The task is to find a crystal with a band gap of 2.55 eV, within 0.10 eV, among 10 crystals that contain cadmium. The band gap of each candidate is computed separately with G0W0@PBE in VASP 6.6.1. Structural relaxation was carried out separately, with r2SCAN, prior to these calculations. The candidates and their known mean atomic masses:

```
candidate          structure  mean atomic mass (u)
Zn2CdSe2S               P3m1                  72.2
CsCdCO3F               P-6m2                  46.3
CsCdCl3     cubic perovskite                  70.3
ZnCd2HgS4               P3m1                  77.4
SrMgCdBiSb              P3m1                 111.0
CaCd2As2               P-3m1                  82.9
Mg3CdTeS3               P3m1                  51.1
CdSe             zinc blende                  95.7
ZnCdSi2O6                 R3                  33.0
Zn3CdO4                 Amm2                  46.6
```

Among crystals that contain cadmium, a higher mean atomic mass mostly goes with a smaller band gap, according to earlier results. The search uses this rule. The first run concerns ZnCdSi2O6 and gives 4.94 eV. The value exceeds the target, so the choice moves to a higher mean atomic mass. ZnCd2HgS4 (77.4 u) gives 1.21 eV. The line through the two most recent results reaches the target near a mean atomic mass of 61.4 u. We take CsCdCl3 (70.3 u) and obtain 3.45 eV. A straight line through the last two results puts the target at a mean atomic mass of about 73.2 u. Of the remaining candidates, Zn2CdSe2S comes nearest (72.2 u). It gives 1.95 eV. The search stops here after four runs. The rule and the data collected up to this point place the mean atomic mass of the wanted crystal between 70.3 u and 72.2 u, and none of the remaining candidates falls in that range. Of all results, Zn2CdSe2S's value of 1.95 eV came closest.